Here is the search for a minimum direct gap of 4.6 eV, within 0.2 eV, among 13 crystals of three elements. The minimum direct gap was calculated for one candidate at a time, with HSE06 in VASP. These calculations start from structures relaxed earlier with PBEsol. The mean atomic mass of each candidate, which was already available, is shown in the table that follows.

| candidate | structure | mean atomic mass (u) |
|---|---|---|
| TiSiO4 | Cmmm | 23.3 |
| NaNO2 | Imm2 | 17.2 |
| InB3As4 | P-43m | 55.9 |
| PdPtSe4 | P2_1/c | 102.9 |
| In2Si2O7 | C2/m | 36.2 |
| AlCuO2 | Pna2_1 | 30.6 |
| GaInO3 | C2/m | 46.5 |
| LiNbO3 | R3c | 29.6 |
| Zn2SO | P4/mmm | 44.7 |
| ZnSnO3 | R3c | 46.4 |
| Mg5SeS4 | R3m | 32.9 |
| Ga4InAs5 | I-4 | 76.8 |
| Na2Li3F5 | I4/mmm | 16.2 |

Within crystals of three elements, earlier results point to a smaller minimum direct gap for those with a higher mean atomic mass in most cases, so I used that as a guide.

First up was Ga4InAs5, at 1.1 eV. That is too low, so the next candidate had a lower mean atomic mass: In2Si2O7, at 36.2 u. It gave 4.8 eV. This crystal fits the target, so no further candidates needed checking.